### Log: mean nearest-neighbour distance of MnCdO2 (R-3m) as a function of biaxial strain in the (0001) plane

Question for this entry: at which biaxial strain in the (0001) plane does the mean nearest-neighbour distance of MnCdO2 (R-3m) come to 2.3154 Å (within 0.0010 Å)? I answer it with MACE-MPA-0 runs in MACE 0.3.16. Runs are possible at 0, +0.75, +1.5 and +2.25 % and at no other setting.

Run 1 at +2.25 %: 2.3192 Å.

The current value is too high, and stretching a crystal usually moves its atoms apart. That points me to +1.5 %, which came out at 2.3123 Å.

End of search, no setting found. The results for the neighbouring settings +1.5 % and +2.25 % bracket 2.3154 Å, yet both miss the tolerance. Best is +1.5 %, giving 2.3123 Å. By linear interpolation the target would sit near +1.84 %.